## Finding the biaxial strain in its plane that gives Hf2TiSnS8 (single layer) the wanted mean nearest-neighbour distance

So here's the problem: for Hf2TiSnS8 (single layer), what biaxial strain in its plane gives a mean nearest-neighbour distance of 2.5214 Å, to within 0.0010 Å? We'll work it out with SevenNet-0 calculations in SevenNet. We can only run the calculation at a fixed set of settings, namely 0, +0.8, +1.6 and +3.2 %.

So first we try 0 %. That gives 2.5155 Å. The current value is too low. It is known that stretching a crystal usually moves its atoms apart. Following that, the next setting is +1.6 %, with a result of 2.5267 Å.

Using a straight line through the two latest runs, we'd expect the target at about +0.84 %. We run the nearest setting, +0.8 %, and get 2.5210 Å. This is close enough to the target of 2.5214 Å, and we can stop.